Identifying a crystal with a specified Young's modulus among crystals that contain gallium

This section searches 12 crystals that contain gallium for a Young's modulus of 107.38 GPa, with a tolerance of 5.00 GPa. The Young's modulus of each candidate is computed in turn with SevenNet 0.13.0 at the SevenNet-0 level. For each candidate, the mean nearest-neighbour distance is already known from earlier calculations and is shown in the table.

\begin{tabular}{lrr}
\hline
candidate & structure & mean nearest-neighbour distance (Å) \\
\hline
LuGaIn2 & P4/mmm & 3.17 \\
ScGa2InO6 & P1 & 1.95 \\
CrGa2Fe & P4/mmm & 2.54 \\
La2GaPt2As & Imm2 & 2.74 \\
Zn2GaNO2 & Cmc2\_1 & 1.94 \\
GaIn2As3 & P3m1 & 2.59 \\
Gd3GaO6 & Cm & 2.09 \\
AlGa2In2As5 & R3m & 2.52 \\
Al2GaInO6 & Pm & 1.88 \\
CsKGaAgF6 & F-43m & 2.23 \\
Nb2GaInO8 & P2 & 1.96 \\
AlGaO3 & R3 & 1.90 \\
\hline
\end{tabular}

Earlier results for crystals that contain gallium show that those with a larger mean nearest-neighbour distance mostly have a lower Young's modulus. This was used to guide the choice. Starting with ScGa2InO6, the calculated Young's modulus is 92.62 GPa. Since the value is too low, the next candidate should have a smaller mean nearest-neighbour distance. Al2GaInO6 (1.88 Å) is chosen and gives 112.38 GPa. This is the crystal being searched for, and the search ends after two runs.